Here the question is which of 11 crystals that contain strontium reaches a volume per atom of 13.266 Å³, within 0.300 Å³. We answer it by calculating one candidate after another with MACE-MPA-0 in MACE.

We already know the mean atomic mass of every candidate and list it below.

| candidate | mean atomic mass (u) |
|---|---|
| Sr2PtS2O2 (Imm2) | 67 |
| Sr3CaO4 (Pm-3m) | 46 |
| SrSc2NbO6 (R32) | 37 |
| SrBiSb (P4/nmm) | 139 |
| Sr2ScNbO6 (P4/mmm) | 41 |
| Sr2H3NO6 (P-62m) | 24 |
| Sr2PbO4 (Pbam) | 64 |
| SrCuP (P6_3/mmc) | 61 |
| SrLaInO4 (I4mm) | 58 |
| SrCaNbFeO6 (F-43m) | 37 |
| SrCaZrHfO6 (F-43m) | 49 |

Among crystals that contain strontium, a higher mean atomic mass mostly goes with a larger volume per atom, as earlier results show. The search uses this to pick candidates.

For the first candidate, SrLaInO4, the calculation gives 15.649 Å³.

Since the value is too high, the search moves to SrCaZrHfO6, whose mean atomic mass is lower at 49 u. Its result is 14.294 Å³.

A linear estimate calls for a mean atomic mass of about 42 u. The nearest candidate still untried is Sr2ScNbO6, at 41 u, and its result is 13.820 Å³.

The value lies above the target, and SrSc2NbO6, with a lower mean atomic mass of 37 u, comes next. The calculation yields 13.076 Å³.

This matches the target of 13.266 Å³, and the search stops after four runs.